This report tracks a search among 14 crystals that contain lead for a density of 10.6 g/cm³ within 0.2 g/cm³, using PBEsol in VASP, one candidate per run. The candidates and their known mean atomic masses are listed below.

\begin{tabular}{lrr}
\hline
candidate & structure & mean atomic mass (u) \\
\hline
Si2SnPbS6 & R3 & 57 \\
InAu2Sn2Pb & R3m & 159 \\
LiPbAs & P4\_2/mmc & 96 \\
Al4SiPb & R3m & 57 \\
CdPb3Te4 & P4/mmm & 156 \\
Zn3PbTe2Se2 & Cm & 102 \\
Sr3Cu2PbO6 & P-1 & 58 \\
SrMnPb2 & P4/nmm & 139 \\
CdPb2H6 & I4/mmm & 59 \\
HgPbTeS & Pmm2 & 142 \\
LiAg5Pb2 & Pm & 120 \\
Be3PbSe2S2 & R3m & 57 \\
CdPb2Te3 & C2 & 152 \\
PbSe & NiAs type & 143 \\
\hline
\end{tabular}

Earlier results show that for crystals that contain lead the mean atomic mass and the density mostly rise together: a higher mean atomic mass, a higher density. The choice follows this rule. Starting with Al4SiPb, we obtain a density of 4.6 g/cm³. The result is below the target, so the next candidate has a higher mean atomic mass. InAu2Sn2Pb, at 159 u, gives 10.5 g/cm³. That matches the target of 10.6 g/cm³, so this crystal is the one sought. The search ends after two runs.